Which of these 10 crystals of space group R-3m reaches an effective electron mass of 0.53 mₑ, to within 0.04 mₑ? Candidates were calculated one by one, PBEsol in GPAW 26.7.0. Earlier calculations give the following minimum direct gaps for the candidates:

\begin{tabular}{lr}
\hline
candidate & minimum direct gap (eV) \\
\hline
KIF2 & 2.7 \\
RbIF2 & 2.7 \\
RbNaI2O8 & 2.1 \\
CsIF2 & 2.7 \\
BaSnS2 & 1.3 \\
SrCdF4 & 4.5 \\
NaCuI2 & 1.5 \\
LaAgF4 & 2.3 \\
K2CaC2O6 & 4.4 \\
NaAgF2 & 1.6 \\
\hline
\end{tabular}

For crystals of space group R-3m, previous results show a trend: larger minimum direct gap, mostly larger effective electron mass. The choice of candidates follows it.

First candidate: KIF2, with an effective electron mass of 2.14 mₑ.

Too high, so next a crystal with a smaller minimum direct gap: NaCuI2 (1.5 eV), which gives 0.39 mₑ.

From a straight-line estimate the target should lie at a minimum direct gap of about 1.6 eV. Next is NaAgF2 (1.6 eV), giving 0.53 mₑ.

That is close enough to 0.53 mₑ to be within the tolerance, so this crystal is the one sought.